## Searching films that contain oxygen for a wanted electron affinity

The goal is to find, among 9 films that contain oxygen, one with an electron affinity of 4.7 eV to within 0.1 eV. We compute the electron affinity candidate by candidate, using HSE03 in VASP 6.6.1. These calculations start from structures relaxed earlier with another method, namely r2SCAN.

From earlier calculations we already know the band gap of each candidate:

| candidate | crystal structure | film | band gap (eV) |
|---|---|---|---|
| ScOF(010) | P2_1/c | 5.1 Å | 3.30 |
| ZrHfTi2O8(100) | Imm2 | 10.1 Å | 3.00 |
| BiVO4(001) | I4_1/a | 5.8 Å | 3.70 |
| Zn2AgBO4(100) | I-42m | 9.5 Å | 1.88 |
| ZnO(110) | rock salt | 9.1 Å | 1.30 |
| MgZnO2(11-20) | R3m | 8.1 Å | 3.19 |
| NbInO4(001) | P2/c | 7.7 Å | 3.82 |
| HfGeN2O(010) | Cc | 12.3 Å | 2.71 |
| TiSiO4(010) | Cmmm | 6.3 Å | 2.70 |

Earlier results for films that contain oxygen show that those with a larger band gap mostly have a smaller electron affinity, so we use that to choose. Starting with BiVO4(001), we get an electron affinity of 4.3 eV. This undershoots. The search turns to ScOF(010), whose band gap is smaller at 3.30 eV. The result is 1.3 eV. That didn't go as expected. With ScOF(010) we landed further from the target, so clearly the band gap isn't all that matters. To raise the result, the next crystal has a smaller band gap: ZnO(110), at 1.30 eV. Its calculation gives 4.7 eV. Here we have it: this crystal is the one we wanted.